This search looks for a bulk modulus of 212 GPa, within 7 GPa, among 16 crystals of four elements. Each candidate is calculated in turn, using PBEsol in VASP.

Earlier calculations provide the volume per atom for all candidates, as listed here.

| candidate | volume per atom (Å³) |
|---|---|
| In3SbAsP (Pm) | 29.2 |
| Al3GaSb2As2 (Cmm2) | 25.9 |
| MgZnMo2O8 (P2) | 10.8 |
| AlGaSbN (Pmm2) | 18.2 |
| TaAlCuPt (F-43m) | 14.8 |
| Cs2CdPbBr6 (Fm-3m) | 36.5 |
| Sc4AlInN6 (Pm) | 11.0 |
| Al2BSb2As (P3m1) | 24.0 |
| Al2GaInN4 (P2/m) | 9.7 |
| YSc2Al3N6 (C2/m) | 10.5 |
| MgGaInSe4 (R3m) | 25.3 |
| K2LaLuTe4 (C2/m) | 35.4 |
| AuPdSnSb (P3m1) | 21.3 |
| Mg3CdTe2Se2 (Pmmm) | 23.6 |
| HfTiPC (P4/mmm) | 14.0 |
| Ga4In2Sb3As3 (P3m1) | 27.5 |

Among crystals of four elements, a larger volume per atom mostly goes with a lower bulk modulus. Earlier results show this, and the search uses it. The search begins with MgZnMo2O8, which gives 145 GPa. The result is below the target. Next is Al2GaInN4, whose volume per atom is smaller, at 9.7 Å³. It gives 228 GPa. Too high. We pick a candidate with a larger volume per atom, YSc2Al3N6 (10.5 Å³). The result is 210 GPa. The search is complete. This is the crystal it was looking for.